Tuning the Fermi velocity of AlAg (R-3m) by biaxial strain in the (0001) plane

Problem: for AlAg (R-3m), which biaxial strain in the (0001) plane brings the Fermi velocity to 9.762 ×10⁵ m/s within 0.020 ×10⁵ m/s? Each trial is a PBEsol calculation in GPAW. The available settings are limited to -1.2, 0, +1.2 and +2.4 %.

The first run, at 0 %, gives 9.974 ×10⁵ m/s. Too high. A single run does not tell the direction, so we try +1.2 % as well and get 10.091 ×10⁵ m/s.

A linear estimate gives about -2.2 %. The nearest setting that can be run is -1.2 %. It gives 9.752 ×10⁵ m/s. This matches 9.762 ×10⁵ m/s within the tolerance, which ends the search.